Which of 12 crystals of space group Pnma reaches a volume per atom of 13.2 Å³, to within 0.3 Å³? Candidates are calculated in turn with PBEsol in CP2K 2026.2. Each candidate comes with a known mean atomic mass, listed here.

| candidate | mean atomic mass (u) |
|---|---|
| LaSi | 83.50 |
| IrSi | 110.15 |
| TiNiSi | 44.88 |
| PtSi | 111.58 |
| PdGe | 89.53 |
| PdSi | 67.25 |
| YNi | 73.80 |
| GaIr | 130.97 |
| LuGaO3 | 58.54 |
| SrHfO3 | 62.82 |
| CoAs | 66.93 |
| HfSi | 103.29 |

Earlier results for crystals of space group Pnma show that those with a higher mean atomic mass mostly have a larger volume per atom, and this guides the choice of candidates.

The search opens with TiNiSi, at 12.8 Å³. The value is too low, which points to a higher mean atomic mass. The next candidate, LuGaO3 at 58.54 u, gives 10.8 Å³. With LuGaO3, the result moved the wrong way, a sign that the mean atomic mass does not determine everything. The search proceeds nonetheless. The next candidate, YNi, has a higher mean atomic mass of 73.80 u, chosen because the last result was too low. Its result is 19.4 Å³. A straight line through the last two results puts the target at a mean atomic mass of about 62.80 u. Of the remaining candidates, SrHfO3 comes nearest with 62.82 u and gives 13.5 Å³. This crystal meets the target of 13.2 Å³, so the search ends after four runs.